To find out at which thickness of a film with (110) faces the electron affinity of InAs (zinc blende) equals 4.0 eV to within 0.1 eV, a series of r2SCAN calculations was run in VASP. Only the settings 4.3, 8.6, 12.9 and 17.2 Å were available for the runs.

At 12.9 Å, the first calculation gives 4.2 eV. This is too high, and one run alone does not show which way to go, so a second run was made at 4.3 Å, which gives 3.5 eV. The target lies between the results at 4.3 Å and 12.9 Å, so the next run was made at 8.6 Å, between the two, and it gives 4.0 eV. Since this result lies within the tolerance, the search was complete after three runs.

All the runs discussed so far are summarised below in the sequence in which they were performed.

| thickness (Å) | electron affinity (eV) |
|---|---|
| 12.9 | 4.2 |
| 4.3 | 3.5 |
| 8.6 | 4.0 |